# Finding the share of Ta replaced by Ti that gives Ta3Si4Ge2 (C222) a chosen lattice parameter b

This search looks for the share of Ta replaced by Ti at which the lattice parameter b of Ta3Si4Ge2 (C222) equals 8.457 Å, to within 0.007 Å. All runs are done with PBE in VASP. The available settings are 0, 33.3, 66.7 and 100 %, and no others can be run.

The first setting is 100 %, and it gives 8.327 Å. The first run used a setting at one end of the range, and its result was too low. Only settings on one side of it remain. The next run uses 66.7 % and gives 8.360 Å. The value moved toward the target without reaching it. The next run is further along, at 0 %, and gives 8.462 Å. That lies within the tolerance around the target of 8.457 Å. The search stops here. By interpolation, the setting for exactly 8.457 Å is about 3.3 %.